The aim is to locate the pressure for which Pt (fcc) has a volume per atom of 14.892 Å³, accurate to 0.030 Å³, and LAMMPS calculations at the MEAM level serve this purpose. Calculations are available only at 0, 3, 6 and 12 GPa, so the answer has to be drawn from these settings.

The first run, at 0 GPa, gives 15.029 Å³. The result so far was too high, and since pressure lowers the volume per atom, the next run used 6 GPa, which gave 14.736 Å³. The last two results, joined by a straight line, point to a setting of about 2.8 GPa. The nearest one, 3 GPa, gives 14.878 Å³. This lies within the tolerance, and the search ended there.